The question: at which biaxial strain in the (001) plane does the mean nearest-neighbour distance of Si5SnC2 (Cm) reach 2.028 Å, within 0.002 Å? Calculations with MACE-MPA-0 in MACE 0.3.16 answer it. Runs are available only at -3, -1.5, 0, +1.5 and +3 %.

The starting point is -1.5 %. There the value is 2.036 Å. At this point the value is too high. A known fact helps here: stretching a crystal usually moves its atoms apart. It points the search toward -3 %. The value for -3 % is 2.029 Å. The result is close enough to 2.028 Å. The search is complete after two runs.